Problem: which of 10 crystals of space group P4/nmm has a maximum zone-centre phonon frequency without LO shift of 217 cm⁻¹, within 10 cm⁻¹? The maximum zone-centre phonon frequency without LO shift is calculated with LDA in CP2K, one candidate at a time. The following table lists the mean nearest-neighbour distance of each candidate, known from earlier calculations.

```
candidate  mean nearest-neighbour distance (Å)
TiSi                                     2.624
TiGa                                     2.780
GeO                                      2.043
CuSnO2                                   1.995
SnPbTe2                                  3.131
SnO                                      2.208
ZrAg                                     2.855
GeSnO2                                   2.126
ZrSiTe                                   2.761
As2Se2O                                  2.338
```

In earlier results for crystals of space group P4/nmm, the mean nearest-neighbour distance and the maximum zone-centre phonon frequency without LO shift mostly move in opposite directions: a larger mean nearest-neighbour distance, a lower maximum zone-centre phonon frequency without LO shift. This trend guides the search among the candidates.

First candidate: SnO, with 473 cm⁻¹. To lower the result, ZrAg is taken next, with a larger mean nearest-neighbour distance of 2.855 Å. It gives 218 cm⁻¹. The result is within the tolerance, so this is the crystal that was looked for.